**Identifying a crystal with a prescribed effective electron mass among crystals that contain arsenic**

The goal was to identify which of 12 crystals that contain arsenic has an effective electron mass of 0.301 mₑ to within 0.020 mₑ. For this purpose, the effective electron mass was calculated with r2SCAN in VASP 6.6.1, one candidate after another. Prior to these calculations, the crystal structures were relaxed with LDA. For each candidate, the band gap obtained in earlier calculations is given in the table below.

```
candidate,band gap (eV)
Al6Sb2As3P (Pmm2),1.12
Al4GaIn3As8 (Amm2),1.49
AlGaIn2As2P2 (Pmm2),1.39
YAlAsP (R3m),1.57
Al3Ga2In3As8 (Pm),1.28
Cs2YAsSe (P-6m2),0.33
In3As2P (Imm2),0.63
Ga5AsP4 (R3m),1.58
In2AsP (P3m1),0.67
In4As3P (Pc),0.54
WAs2O7 (P2_1/c),2.99
AlGa4In3As8 (Pm),0.85
```

For crystals that contain arsenic, a larger band gap has mostly been found alongside a larger effective electron mass in earlier results, which informed the order in which candidates were examined. For the first candidate, AlGaIn2As2P2, we obtain an effective electron mass of 0.115 mₑ. As the value lies below the target, the search continued with Ga5AsP4, which has a larger band gap of 1.58 eV and gives 0.314 mₑ. Its value matches the target of 0.301 mₑ within the tolerance, so this is the crystal that was sought.